**The Fermi velocity of crystals of space group R-3m: a screening**

Among 8 crystals of space group R-3m, we look for one that reaches a Fermi velocity of 10.74 ×10⁵ m/s, within 0.20 ×10⁵ m/s, calculating each candidate with PBE in SIESTA 5.4.2. Before these calculations, the crystal structures were relaxed with LDA.

The following table shows the mean atomic mass, known in advance for every candidate.

| candidate | mean atomic mass (u) |
|---|---|
| TaMoC2 | 75.23 |
| GePb | 139.91 |
| CoIr | 125.58 |
| AlRu | 64.03 |
| MnNi | 56.82 |
| TaWC2 | 97.20 |
| TaNbC2 | 74.47 |
| TaCrC2 | 64.24 |

To choose among the candidates, the search uses what earlier results show for crystals of space group R-3m, namely that a higher mean atomic mass mostly comes with a higher Fermi velocity.

We begin with CoIr and obtain 4.20 ×10⁵ m/s. A higher mean atomic mass should raise the value, so we try GePb (139.91 u) and find 10.79 ×10⁵ m/s. That matches the target of 10.74 ×10⁵ m/s, and the search stops after two runs.